### The formation energy of Ge3N4 (Fd-3m) as a function of share of Ge replaced by Si

The aim here is to find the share of Ge replaced by Si that gives Ge3N4 (Fd-3m) a formation energy of -0.112 eV/atom, within 0.050 eV/atom. I ran the calculations with PET-MAD-S 1.6 in UPET 0.3.1. The settings are limited to 0, 33.3, 66.7, 83.3 and 100 %, so any run has to use one of them.

My first run was at 33.3 %. It gave -0.368 eV/atom. The value is too low, and one run alone does not show the direction. A second run at 66.7 % gave -0.739 eV/atom.

Following a straight line through the last two runs leads to about 10 %. The nearest available setting, 0 %, gave -0.078 eV/atom. Since this lies within the tolerance, no further runs were needed. The search took three runs in total.